Picking a crystal by its heat capacity at 300 K from crystals of three elements

Here we have 13 crystals of three elements, and we look for one with a heat capacity at 300 K of 18.9 J/(K·mol of atoms), within 0.3 J/(K·mol of atoms). The heat capacity at 300 K is calculated for one candidate at a time with PBEsol in VASP 6.6.1. Earlier calculations give us the volume per atom of every candidate, listed here:

| candidate | structure | volume per atom (Å³) |
|---|---|---|
| Zr3TaC4 | Pm-3m | 12.2 |
| TiNbRu2 | Heusler | 14.8 |
| RbK3Br4 | Pm-3m | 36.6 |
| TaRuW2 | F-43m | 15.6 |
| LiScPd2 | P4/mmm | 15.1 |
| Bi2SO2 | P-3m1 | 18.2 |
| AlPS4 | I-4 | 21.9 |
| Ca2TeS | P4/mmm | 27.1 |
| SrIn2H2 | P-3m1 | 18.8 |
| SrPb3Se4 | Pm-3m | 28.9 |
| Sc4SbP3 | Pm-3m | 19.8 |
| HfTaC2 | P4/mmm | 11.5 |
| KLaO2 | R-3m | 18.2 |

We can use a trend seen in earlier results for crystals of three elements. Those with a larger volume per atom mostly have a higher heat capacity at 300 K, which tells us where to look. We begin with Bi2SO2, and the result is 23.6 J/(K·mol of atoms). The value is above the target. We move to a smaller volume per atom and pick HfTaC2, with 11.5 Å³, which gives 18.8 J/(K·mol of atoms). We have found our crystal, so the search is finished.